I search for the pressure that gives BaZrAl2O6 (P4/mmm) a lattice parameter a of 3.6607 Å (tolerance 0.0050 Å), calculating with rigid-ion Morse in LAMMPS. I can only run the calculations at 0, 5, 10 and 20 GPa.

I start at 0 GPa, which gives 3.7603 Å. The value so far is too high. Since pressure usually shortens the lattice parameters, I moved to 10 GPa, which gives 3.7043 Å. Taking the last two points as a straight line puts the target at roughly 17.8 GPa, so I go to 20 GPa, the nearest setting. It gives 3.6580 Å. That is within the tolerance. At 20 GPa the value is 3.6580 Å, reached after three runs.